Screening films that contain oxygen by minimum direct gap

Which of these 13 films that contain oxygen reaches a minimum direct gap of 4.350 eV? A miss of up to 0.100 eV is allowed. We compute the minimum direct gap of one candidate after another, using PBEsol in GPAW 26.7.0. We start from known values. Earlier calculations give the mean nearest-neighbour distance listed here for each candidate.

| candidate | crystal structure | film | mean nearest-neighbour distance (Å) |
|---|---|---|---|
| Cd2SnO4(010) | Pbam | 10.0 Å | 2.10 |
| AlInCO(11-20) | P3m1 | 3.4 Å | 1.88 |
| ZrHfO4(001) | P2_1 | 10.5 Å | 2.02 |
| TaNO(010) | P2_1/c | 10.1 Å | 1.98 |
| Cs2O(11-20) | R-3m | 4.1 Å | 2.61 |
| Al2O3(0001) | R-3c | 8.7 Å | 1.80 |
| Lu2O3(10-11) | P-3m1 | 8.1 Å | 2.19 |
| AlPO4(100) | I-4 | 7.6 Å | 1.59 |
| TiO2(001) | Pnma | 18.0 Å | 1.83 |
| GeO2(100) | Pbcn | 8.6 Å | 1.85 |
| KLaTiO4(100) | P4/nmm | 5.7 Å | 2.09 |
| Sc2TeSeO(11-20) | R3m | 3.7 Å | 2.32 |
| Sr2ZrTiO6(100) | I4/m | 11.2 Å | 2.04 |

Among films that contain oxygen, a larger mean nearest-neighbour distance mostly goes with a smaller minimum direct gap. We use this to choose the next candidate.

1. Our first choice is AlInCO(11-20). The calculation gives 1.028 eV.
2. The value falls short. We choose Al2O3(0001) next, since its mean nearest-neighbour distance, 1.80 Å, is smaller. It gives 4.882 eV.
3. Drawing a straight line through the last two results suggests a mean nearest-neighbour distance of about 1.81 Å. Next is TiO2(001), which comes nearest with 1.83 Å. It returns 2.803 eV.

The search ends here without a match. The results so far and the rule behind the search suggest that the wanted crystal should have a mean nearest-neighbour distance between 1.80 Å and 1.83 Å. None of the untried candidates falls in that range. The closest result was that of Al2O3(0001), at 4.882 eV.